**Data on Ge (diamond): biaxial strain in the (001) plane and the resulting mean nearest-neighbour distance**

At which biaxial strain in the (001) plane does the mean nearest-neighbour distance of Ge (diamond) come to 2.471 Å, within 0.002 Å? Calculations with PBEsol in Quantum ESPRESSO are used to answer this. Calculations are available only at the following settings: -1.5, -0.75, 0, +0.75 and +1.5 %.

At 0 %, the first run yields 2.456 Å.

It is known that stretching a crystal usually moves its atoms apart. With the current value too low, the next run therefore uses +1.5 % and returns 2.471 Å. This value is acceptable, being within the tolerance, and the search concludes with two runs in all.